This search asks which of 15 crystals that contain cadmium reaches a band gap of 0.7 eV, within 0.1 eV. The band gap is computed for a single candidate at each step, with PBEsol in VASP.

For each candidate, the mean nearest-neighbour distance is known from earlier calculations and appears below.

| candidate | structure | mean nearest-neighbour distance (Å) |
|---|---|---|
| Zn5CdS6 | P3m1 | 2.3316 |
| Cd2BiBr | P3m1 | 2.8471 |
| Cd2PbSe3 | Imm2 | 2.6796 |
| ZnCd6HgSe8 | P1 | 2.5768 |
| Mg2ZnCd3Se2S4 | P3m1 | 2.4703 |
| ZnBeCdSe3 | P3m1 | 2.3637 |
| MgCdGe2O6 | R3 | 1.9327 |
| MgAl4CdO8 | F-43m | 1.9438 |
| LiCd2 | P6/mmm | 2.8427 |
| CaCdPb | P-62m | 3.0749 |
| Zn3CdO4 | I-42m | 2.0016 |
| LaCdGe | P6_3mc | 2.8471 |
| CdSnS2 | R3m | 2.5787 |
| MgCd2 | C2/m | 3.0225 |
| MnAlCdAgO4 | I-4 | 1.9306 |

For crystals that contain cadmium, earlier results suggest a simple guide: a larger mean nearest-neighbour distance usually comes with a smaller band gap. The first candidate is CaCdPb, with a band gap of 0.0 eV. That is too low, so the next candidate should have a smaller mean nearest-neighbour distance: LiCd2, with 2.8427 Å. It gives 0.0 eV. We need to go up, so we try a smaller mean nearest-neighbour distance: CdSnS2 at 2.5787 Å, which gives 0.7 eV. That lies close enough to 0.7 eV, so this is the crystal the search was meant to find.